The question is which pressure gives La (hcp) a lattice parameter c of 5.99 Å, to within 0.02 Å. I answered it with r2SCAN+SOC calculations in the unnamed code. Runs are only available at 0, 2, 4 and 8 GPa.

At 4 GPa the result is 5.79 Å. The value is too low, and since pressure usually shortens the lattice parameters, the next run uses 2 GPa. It gives 5.86 Å. A straight line through the last two runs reaches the target at about −1.7 GPa. The nearest available setting is 0 GPa, which gives 5.98 Å. This is within the tolerance, and the search is done.

Full list of runs, in the order in which they were done:

| pressure (GPa) | c (Å) |
|---|---|
| 4 | 5.79 |
| 2 | 5.86 |
| 0 | 5.98 |